We now ask at which biaxial strain in the (11-20) plane the volume per atom of Os (hcp) reaches 14.68 Å³, to within 0.03 Å³, and we answer this with calculations using PBE in VASP 6.6.1. Here the choice is limited: a run can be performed at 0, +1, +2 and +3 %, and at no other setting.

The first run, at 0 %, gives 14.27 Å³. To correct a value that is too low, we use the fact that stretching a crystal usually gives it more volume. It points to +2 % as the next setting, for which we find 14.69 Å³. The result therefore lies close enough to the target of 14.68 Å³, and we stop after two runs.